This section seeks the biaxial strain in the (001) plane that brings the minimum direct gap of LiSiBO4 (I-4) to 7.00 eV within 0.01 eV, using a series of PBEsol calculations in GPAW 26.7.0. The set of settings at which calculations were possible is limited to -0.8, 0, +0.8 and +1.6 %.

The first calculation, at -0.8 %, gives 7.07 eV. A value that is too high at an extreme setting leaves only one direction open. Accordingly, 0 % was examined next, and it gave 7.01 eV. With this result inside the tolerance, the search is complete after two runs.